The volume per atom of KNbSe3 (R3m) is to be brought to 25.400 Å³ (tolerance 0.100 Å³) by varying the pressure. Each run uses PET-MAD-S 1.6 in UPET. Only the following settings are open for runs: 0, 1.5, 3 and 4.5 GPa.

The first calculation, at 0 GPa, yields 27.730 Å³. So far the value is too high. The next run uses 1.5 GPa, chosen because pressure lowers the volume per atom. It gives 26.788 Å³.

The step was in the right direction but fell short. At 3 GPa the result is 26.038 Å³. A linear estimate gives about 4.3 GPa. Run at 4.5 GPa, nearest possible: 25.405 Å³. That meets the target 25.400 Å³ within tolerance. Search stopped after four runs.

Runs, in chronological order:

| pressure (GPa) | volume per atom (Å³) |
|---|---|
| 0 | 27.730 |
| 1.5 | 26.788 |
| 3 | 26.038 |
| 4.5 | 25.405 |